The task: find the biaxial strain in the (100) plane that gives MgZnO2 (P-4m2) a volume per atom of 12.016 Å³, within 0.020 Å³. We calculate with PET-MAD-S 1.6+D3(BJ) in UPET 0.3.1. The runs exist for -1.2, 0, +1.2 and +2.4 %, and for no other settings.

The search starts at 0 %, with a result of 11.684 Å³.
Our current result is too low. Because stretching a crystal usually gives it more volume, we choose +1.2 % next. That run gives 11.846 Å³.
A straight line through the last two runs reaches the target at about +2.5 %. The nearest available setting is +2.4 %. It gives 12.019 Å³.
That is close enough to 12.016 Å³, and we stop here after three runs.